### Searching among films with (010) faces that contain sulfur for a chosen ionisation energy

Which of 12 films with (010) faces that contain sulfur reaches an ionisation energy of 5.2 eV, within 0.1 eV? To answer this, I computed the ionisation energy of one candidate at a time with PBEsol in GPAW 26.7.0. Earlier calculations provide the band gap for each of the candidates. These values are collected in the table below.

```
candidate        crystal structure    film  band gap (eV)
Sb4Te3S3(010)                   Cm   8.2 Å           0.88
AgBi2S3Cl(010)              P2_1/m   4.0 Å           1.50
Zn2SO(010)                      Cm   5.2 Å           2.17
GaAgSeS(010)                    Cc   4.1 Å           2.34
BaSnS2(010)                 P2_1/c  12.1 Å           1.73
LiGaS2(010)                 Pna2_1   7.9 Å           2.90
Ga2SeS2(010)                    Cc   9.8 Å           1.52
Sb4AsPS4(010)                   Cm   7.9 Å           0.32
ZnCd2Hg2S5(010)                 Cm   4.1 Å           1.78
AlGaS3(010)                     Cm   5.4 Å           1.72
Na2SO4(010)                   Fddd  12.2 Å           4.45
Cs2RbKS6(010)                   Cm   7.6 Å           1.64
```

Earlier results for films with (010) faces that contain sulfur show that those with a larger band gap mostly have a higher ionisation energy. I used this trend to guide the choice of candidates.

The first candidate was Ga2SeS2(010), for which I obtained an ionisation energy of 6.0 eV.

The value exceeds the target. I therefore chose a candidate with a smaller band gap, namely Sb4AsPS4(010) (0.32 eV), and obtained 5.2 eV.

The crystal thus meets the criterion, and the search was complete after two runs.